## Selecting a crystal from crystals that contain sulfur by its density

Which of 9 crystals that contain sulfur has a density of 5.471 g/cm³, to within 0.200 g/cm³? To answer this, the density is calculated candidate by candidate with PBEsol, using VASP.

Already available for every candidate is the mean atomic mass, listed in the following table.

| candidate | structure | mean atomic mass (u) |
|---|---|---|
| MoS2 | fluorite | 53 |
| MoS | NiAs type | 64 |
| LiLaSO | P4/nmm | 48 |
| Li3SI | Pm-3m | 36 |
| Li2S | antifluorite | 15 |
| In2Ni3S2 | R-3m | 67 |
| Mg2BeS3 | R-3m | 26 |
| HfS | WC type | 105 |
| PtS2 | rutile | 86 |

Since earlier results for crystals that contain sulfur show a higher density mostly accompanying a higher mean atomic mass, this relation serves as a guide in the search.

We begin with MoS, and the calculation gives 7.506 g/cm³.

The result is above the target, so we continue with LiLaSO, a candidate with a lower mean atomic mass (48 u), and obtain 4.732 g/cm³.

The straight line through the last two results hits the target near 52 u in mean atomic mass. Of the crystals left, MoS2 is nearest, with 53 u. It comes out at 5.436 g/cm³.

This lies within the tolerance around the target of 5.471 g/cm³, so this crystal is the one sought, found after three runs.